Question: at which biaxial strain in the (001) plane does the density of SnSiO4 (P2) reach 3.988 g/cm³, within 0.010 g/cm³? We answer this with PBEsol calculations in VASP. Only the settings -2, -1, 0, +1 and +2 % are available for runs.

At 0 %, the first calculation gives 3.931 g/cm³. The last result is too low. The relevant physics is that stretching a crystal usually lowers its density. −2 % lies on the side this suggests. Its result is 4.044 g/cm³. The last two runs suggest, by a straight line, a setting of about −1.0 %. The closest we can use is −1 %. It gives 3.990 g/cm³. The result falls within the tolerance. The search is done, with three runs in total.

This table gathers all runs described so far. Each row is one run, in order.

```
strain (%),density (g/cm³)
0,3.931
-2,4.044
-1,3.990
```